Search among crystals of space group I4/m that contain oxygen for a target band gap

Which of 12 crystals of space group I4/m that contain oxygen has a band gap of 2.64 eV, within 0.10 eV? I calculated the band gap with PBEsol in VASP 6.6.1, one candidate at a time.

The following table shows, for every candidate, the formation energy known from earlier calculations.

```
candidate,formation energy (eV/atom)
Mg2HfTiO6,-2.90
Ca2SnPbO6,-2.01
LaTaPb2O6,-2.34
Ca2ZrTiO6,-3.30
SnPbO3,-1.43
HfSnO3,-2.58
Sr2NiSO6,-1.80
HfGe2SnO6,-1.82
Ba2SnPbO6,-2.08
Li4NbO4,-2.21
HfRuSn2O6,-1.78
Sr2SnPbO6,-2.06
```

I relied on a trend seen in earlier results for crystals of space group I4/m that contain oxygen: where the formation energy is higher, the band gap mostly falls. My first calculation was for Ba2SnPbO6. The result is 0.37 eV. Too low, so I looked for a lower formation energy and took Mg2HfTiO6 (-2.90 eV/atom). The result is 2.58 eV. This meets the target: Mg2HfTiO6 gives 2.58 eV, after two runs in all.